### Finding the pressure at which Si3N4 (P6_3/m) reaches a target band gap

To find the pressure at which the band gap of Si3N4 (P6_3/m) is 4.277 eV, within 0.005 eV, I ran a series of calculations with PBE in VASP. Runs are possible only at 0, 2, 4 and 8 GPa, so that is the set of settings to choose from.

To begin with I tried 0 GPa, which gave 4.248 eV. Since the starting run sat at the extreme end of the range and its result was already too low, the search could only move the other way. I tried 2 GPa next and got 4.276 eV. Since this lies within the tolerance, the search was complete after two runs.